To find a crystal with a minimum direct gap of 0.83 eV, within 0.10 eV, candidates from a set of 11 crystals of space group Cm are calculated one by one. The calculations use PW91 in SIESTA. Listed below is the mean nearest-neighbour distance for each candidate, known from calculations carried out earlier.

```
candidate	mean nearest-neighbour distance (Å)
LuScTa2O8	1.96
AlBN2	1.60
Ga4As3P	2.45
ScGa3O6	1.91
Cd4Te3Se	2.78
ScAl3O6	1.83
Al4As3P	2.44
HfTi3O8	1.88
SiGe	2.42
Al3GaO6	1.82
ScIn3O6	2.10
```

Among crystals of space group Cm, earlier results suggest that the minimum direct gap mostly falls as the mean nearest-neighbour distance rises. The search uses this to choose the next candidate.

1. The search starts with ScGa3O6, whose minimum direct gap turns out to be 2.37 eV.
2. That is above the target. The next candidate therefore has a larger mean nearest-neighbour distance: SiGe, at 2.42 Å, which gives 0.24 eV.
3. The last result is too low, so a crystal with a smaller mean nearest-neighbour distance is next: ScIn3O6, whose mean nearest-neighbour distance is 2.10 Å. It gives 1.50 eV.

The closest result in this search was 0.24 eV, for SiGe. According to the results and the rule used to choose candidates, the wanted crystal would need a mean nearest-neighbour distance between 2.10 Å and 2.42 Å. Among the candidates not yet tried, none lies in that range, so the search closes without a match.